Our goal: tune the pressure until the volume per atom of PbSe (rock salt) comes to 25.71 Å³, to within 0.10 Å³. Each run is a PET-OMAD-S calculation done in UPET. The list of possible settings is short: 0, 2, 4 and 6 GPa. Nothing outside that list can be run.

A first run at 0 GPa gives 28.44 Å³. The value so far is too high. We know that pressure lowers the volume per atom, so the next setting should be on the side this points to. That is 4 GPa, and it gives 26.47 Å³.

A straight line through the last two runs reaches the target at about 5.5 GPa. The nearest setting we can use is 6 GPa, and it gives 25.74 Å³. This result is close enough to the target of 25.71 Å³, which ends the search.